Among 17 crystals of space group I-4 that contain sulfur, we searched for one with a density of 3.761 g/cm³, within 0.100 g/cm³, calculating the density with PBEsol in GPAW for one candidate at a time.

The table below gives the known mean atomic mass of each candidate.

| candidate | mean atomic mass (u) |
|---|---|
| NaLiGa2S4 | 37.2 |
| ScZnCdCuS4 | 51.8 |
| ZnAg2SnS4 | 66.0 |
| Cu2HgSnS4 | 71.8 |
| BPS4 | 28.3 |
| Al2CdS4 | 42.1 |
| Cu2ZnSnS4 | 54.9 |
| YGaCu2S4 | 51.7 |
| ZnCu2PbS4 | 66.0 |
| ZnHgSnS4 | 73.3 |
| SnPbS4 | 75.7 |
| In4SeC2S | 74.3 |
| Ga2AgAuS4 | 71.6 |
| Al2CuAgS4 | 44.2 |
| Ag2HgGeS4 | 77.2 |
| Sc2CuAgS4 | 48.7 |
| Al4SeC2S | 30.4 |

Previous results on crystals of space group I-4 that contain sulfur showed the mean atomic mass and the density mostly rising together, those with a higher mean atomic mass having a higher density. This guided the search.

The first candidate was ScZnCdCuS4, with a calculated density of 4.086 g/cm³. The value lay above the target, and the search moved to a lower mean atomic mass. The candidate Sc2CuAgS4, with a mean atomic mass of 48.7 u, gave 3.727 g/cm³. The result met the target of 3.761 g/cm³ within the tolerance, and this crystal was taken as the one sought.